# How to screen crystals that contain lead for a target mean nearest-neighbour distance

Here we look for a crystal with a mean nearest-neighbour distance of 2.21 Å, within 0.04 Å, among 14 crystals that contain lead. One candidate at a time is calculated with SevenNet-l3i5 using SevenNet 0.13.0.

As a starting point, the known mean atomic mass of every candidate is listed in the table below.

| candidate | structure | mean atomic mass (u) |
|---|---|---|
| MgPbTeSe | R3m | 109.52 |
| CaAlPbBiO6 | F-43m | 57.92 |
| CaSn2PbO6 | Fm-3m | 58.07 |
| Y6SnPb | P4/mmm | 107.42 |
| Zr10AlSnPb6 | P-31m | 127.84 |
| PbSeS | P4/mbm | 106.08 |
| ScNbPb2O6 | Pmm2 | 64.83 |
| Zr2Pb2Se5S | Amm2 | 102.38 |
| Ti2Pb3O7 | I4/mmm | 69.11 |
| PbSO4 | Pmn2_1 | 50.54 |
| Sr3Cu2PbO6 | Cm | 57.76 |
| PbO | rock salt | 111.60 |
| BaZrHfPbO6 | Pmm2 | 71.02 |
| PbBiO3 | cubic perovskite | 92.84 |

Here a trend helps: among crystals that contain lead, a higher mean atomic mass mostly goes with a larger mean nearest-neighbour distance, according to earlier results. This guides which candidate to try next.

First on the list is Ti2Pb3O7, which gives a mean nearest-neighbour distance of 2.15 Å. That falls short, so the next candidate is BaZrHfPbO6, with a higher mean atomic mass of 71.02 u. Its result is 2.20 Å. This crystal matches the target, which ends the search after two runs.